Matching a target band gap among crystals of space group C2/m

Among 10 crystals of space group C2/m, which one comes to a band gap of 3.52 eV, within 0.10 eV? To find out, RPBE calculations are run in GPAW 26.7.0, one crystal at a time. Structural relaxation was done first, with PBEsol, and the calculations here were run on the resulting structures.

We already have the mean atomic mass for all candidates, as listed here.

```
candidate   mean atomic mass (u)
SrHfRu4Si4                    78
Ga4GeO8                       37
Ga4SiO8                       33
Ga4SnO8                       40
Ti2SiGe                       49
AlGaO3                        29
Nb4C3N2                       48
Sc2InN3                       41
LiNbO3                        30
TaAs2                        110
```

In previous results for crystals of space group C2/m, the band gap is mostly smaller when the mean atomic mass is higher. That trend guides which candidate to try.

The first candidate is Ga4SiO8, with a band gap of 2.78 eV. The value falls short, so the next choice is AlGaO3, with a lower mean atomic mass of 29 u. It comes out at 3.49 eV. This crystal is the one that was looked for, so the search stops here.